### Screening crystals that contain cobalt for a target mean nearest-neighbour distance

Goal: find which of 10 crystals that contain cobalt has a mean nearest-neighbour distance of 2.68 Å, within 0.01 Å. The mean nearest-neighbour distance is calculated for one candidate at a time with EAM in LAMMPS 22 Jul 2025.

The table gives the mean atomic mass of each candidate, known in advance.

| candidate | structure | mean atomic mass (u) |
|---|---|---|
| CoNiPt4 | P4/mmm | 150 |
| Fe5Co6Pt | Pmmm | 69 |
| Co2Cu2Ag | C2/m | 71 |
| CoNi3 | I4/mmm | 59 |
| Co3Pd | Cu3Au type | 71 |
| Co2Ni3Cu3 | P-4m2 | 61 |
| Co2Pd | P6_3/mmc | 75 |
| CoAgAu2 | C2/m | 140 |
| TaAlCo2 | Heusler | 81 |
| CoMo3 | R-3m | 87 |

In crystals that contain cobalt, mean atomic mass is a useful guide, since earlier results mostly pair a higher mean atomic mass with a larger mean nearest-neighbour distance.

1. First candidate: CoAgAu2, with a mean nearest-neighbour distance of 2.72 Å.
2. Since the value is too high, CoMo3 is tried next for its lower mean atomic mass of 87 u. It gives 2.68 Å.

That matches the target of 2.68 Å within the tolerance. Search done after two runs.